### Search among films with (010) faces for a crystal with a set maximum atomic spin moment

Among 13 films with (010) faces, a crystal with a maximum atomic spin moment of 2.66 μB, within 0.08 μB, is sought. Candidates are calculated one after the other with PBEsol in the unnamed plane-wave code.

Values of density of states near the Fermi level from earlier calculations are given below for each candidate.

| candidate | crystal structure | film | DOS within 0.2 eV of the Fermi level (states/eV per atom) |
|---|---|---|---|
| Ti3CrCN3(010) | Cm | 4.5 Å | 0.54 |
| Fe5CoNi2(010) | Cmm2 | 9.6 Å | 1.08 |
| Nb2VWO8(010) | Cmm2 | 10.2 Å | 0.42 |
| HfVO4(010) | Cmmm | 9.9 Å | 0.38 |
| Mn2Fe3Co5Ni5(010) | – | 9 Å, Mn at the surface | 1.20 |
| TiVO4(010) | Pc | 13.7 Å | 0.31 |
| Fe6Co5Ni(010) | Cmmm | 5.9 Å | 0.97 |
| Sr3Fe2O5(010) | Immm | 7.6 Å | 0.44 |
| Ti3CrN4(010) | C2/m | 4.4 Å | 0.55 |
| Nb2Cu3O8(010) | P-1 | 14.4 Å | 0.33 |
| Co2CuAg(010) | Cm | 5.2 Å | 1.01 |
| MnFeP2(010) | Pmn2_1 | 15.5 Å | 0.75 |
| FeCoCu(010) | – | 8 Å, Cu at the surface | 0.82 |

Among films with (010) faces, a higher density of states near the Fermi level has mostly been found together with a larger maximum atomic spin moment in earlier results. The choice of the next candidate is guided by this.

A first calculation was made for Ti3CrCN3(010), giving 1.24 μB. Since the result was too low, Fe5CoNi2(010) was chosen next for its higher density of states near the Fermi level of 1.08 states/eV per atom. A value of 2.87 μB was obtained. From a straight line through the last two points, the target is expected at a density of states near the Fermi level of about 1.01 states/eV per atom. The run was made for Co2CuAg(010), whose density of states near the Fermi level of 1.01 states/eV per atom is closest, giving 1.81 μB. At this stage the search is considered complete, with no crystal found. The results so far, read together with the search rule, point to a density of states near the Fermi level between 1.01 states/eV per atom and 1.08 states/eV per atom. No untried candidate is located in that range. Of all the results, the one for Fe5CoNi2(010) came closest, at 2.87 μB. The total effort amounted to three runs.